Among 11 crystals that contain tin, I looked for one with a minimum direct gap of 0.5 eV, give or take 0.1 eV. Each candidate was calculated separately with rev-vdW-DF2 in VASP. The table below lists the formation energy of each candidate, as known from earlier calculations.

| candidate | structure | formation energy (eV/atom) |
|---|---|---|
| SnPbSe2 | Amm2 | -0.499 |
| Sn3Pb5TeSe7 | Pm | -0.502 |
| SnICl | Pnma | -1.016 |
| CaSnI2F2 | P4mm | -2.314 |
| ZnSnO2 | P2_1/m | -1.344 |
| SnPbI2Br2 | R3m | -0.977 |
| HfSn2S6 | C2/m | -0.876 |
| GeSnTeSe | P2_1/m | -0.221 |
| PtSn2Se5S | Cm | -0.374 |
| CaZnSn2O4 | P4mm | -1.765 |
| SnO | Pbcm | -1.411 |

For crystals that contain tin, earlier results suggest that those with a higher formation energy mostly have a smaller minimum direct gap. That helps narrow down which candidate to try.

1. The first calculation is for SnO. It gives 1.9 eV.
2. That's above the target. Next is GeSnTeSe, whose formation energy is higher at -0.221 eV/atom, and it gives 0.5 eV.

This crystal fits 0.5 eV, which means the search is over after two runs.